This section describes a search among 12 crystals of space group C2/m for one whose volume per atom equals 11.703 Å³, within 0.600 Å³. Each candidate is calculated individually with PBEsol in VASP 6.6.1.

Each candidate is listed below together with its mean atomic mass, which is already known.

| candidate | mean atomic mass (u) |
|---|---|
| Ag3SbTe4 | 119.47 |
| W3MoSi8 | 72.68 |
| Na3InCo2O6 | 33.14 |
| TiPt2SnS8 | 67.77 |
| CoNi2Pt3 | 126.93 |
| Ba2TaBiO6 | 76.06 |
| TiMoN2 | 42.96 |
| LiCo2AgO4 | 37.08 |
| Ti2TaNbO8 | 41.47 |
| Zr6CN5 | 52.45 |
| LaScO3 | 46.37 |
| Na6HgSn2 | 63.99 |

For crystals of space group C2/m, previous results indicate that the volume per atom is mostly larger where the mean atomic mass is higher. The next candidate is chosen on this basis. CoNi2Pt3 is taken as the first candidate. The calculated volume per atom is 13.022 Å³. Since the result exceeds the target, the next candidate should have a lower mean atomic mass. Ag3SbTe4, at 119.47 u, is selected and yields 25.496 Å³. Against the expected trend, Ag3SbTe4 lies further from the target than before. The mean atomic mass evidently does not determine the result alone, and the search proceeds. Since the result exceeds the target, the next candidate should have a lower mean atomic mass. Zr6CN5, at 52.45 u, is selected and yields 11.972 Å³. This is the crystal that was sought, and the search concludes here.